**MnFe3Ni3Pd (P4mm): reaching a target uniaxial stress by varying the strain along [110] under uniaxial stress**

For MnFe3Ni3Pd (P4mm), the strain along [110] under uniaxial stress is changed until the uniaxial stress comes to -1.043 GPa, within 0.100 GPa. Method: PET-OMat-S. Program: UPET. Runs are available only at -1, -0.5, +0.5 and +1 %.

The search starts at -0.5 %. The result is -0.582 GPa. The value is too high, and more stretching needs more tensile stress. So -1 % comes next. It gives -1.112 GPa. This is within the tolerance. The search ends.